We look for the share of Cl replaced by Br at which Mg2PCl (P-6m2) has a lattice parameter a of 4.49 Å. A deviation of up to 0.01 Å is accepted. The calculations use PBEsol in VASP. Runs can be carried out at 0, 33.3, 66.7 and 100 % and at no other settings.

The first run is at 33.3 %. It gives 4.51 Å. This is too high. With one run, the right direction is unknown. The second run uses 66.7 %. Its result is 4.55 Å.

The direction was wrong. The next run goes the other way, to 0 %. It gives 4.48 Å. The result falls inside the tolerance. The search is complete. If we interpolate between the runs, exactly 4.49 Å corresponds to about 11.1 %.